**Pressure needed to reach a target lattice parameter c in InNiCu (P3m1)**

The task is to find the pressure at which InNiCu (P3m1) has a lattice parameter c of 10.46 Å, to within 0.02 Å. The calculations use PBEsol in GPAW 26.7.0. The runs were limited to 0, 5, 10 and 15 GPa, and any answer has to be chosen from among these settings.

The search starts at 0 GPa, and the value there is 10.60 Å. Because pressure usually shortens the lattice parameters, a result that is too high tells us which side to search on. The next run uses 10 GPa and gives 10.34 Å. A linear estimate from the last two results puts the target near 5.4 GPa. We run the closest available setting, 5 GPa, and obtain 10.45 Å. The value of 10.45 Å at 5 GPa meets the target of 10.46 Å, so the search is complete after three runs.